Calculations with rigid-ion Morse in LAMMPS 22 Jul 2025 were used to determine at which biaxial strain in the (001) plane the mean nearest-neighbour distance of Si2GeSnO8 (Cmmm) comes to 1.8099 Å, within 0.0020 Å. Runs are available at -1.6, -0.8, 0, +0.8 and +1.6 % and at no other settings, which means the setting in question can only be one of these.

The search begins at 0 %, where the result is 1.8353 Å. It is known that stretching a crystal usually moves its atoms apart. With the current value too high, this pointed the search toward -1.6 %, and the run there gave 1.8098 Å. That is close enough to 1.8099 Å to fall within the tolerance, and no further runs were needed.